The question considered here is which biaxial strain in the (0001) plane gives InCuO2 (P6_3/mmc) a volume per atom of 13.46 Å³, to within 0.03 Å³. It is answered with PBE+D3 calculations carried out in VASP. The set of settings at which calculations were possible is limited to -3, -2, -1 and 0 %.

The search begins at 0 %, where the value obtained is 14.05 Å³.
The search has so far produced a value that is too high. As stretching a crystal usually gives it more volume, the next run is made at -1 %, which returns 13.86 Å³.
On a linear estimate from the last two points, the target should be reached at roughly -3.1 %. At -3 %, the nearest setting available, the calculation gives 13.46 Å³.
The result is therefore within the tolerance, and the search concludes.